Tuning the volume per atom of Ag (fcc) by uniaxial strain along z

For Ag (fcc), the question was at which uniaxial strain along z its volume per atom would equal 17.44 Å³, to within 0.03 Å³. Runs with r2SCAN in the unnamed plane-wave code were made to answer it. Runs were possible at 0, +0.5, +1, +1.5, +2, +2.5 and +3 % and at no intermediate or further settings.

The first run, at 0 %, gave 17.28 Å³. The result up to this point had been too low. As stretching a crystal usually gives it more volume, +1 % lay on the side that should correct this, and it gave 17.46 Å³. This was within the tolerance, and the search ended there. Interpolation between the runs put the setting for exactly 17.44 Å³ at about +0.889 %.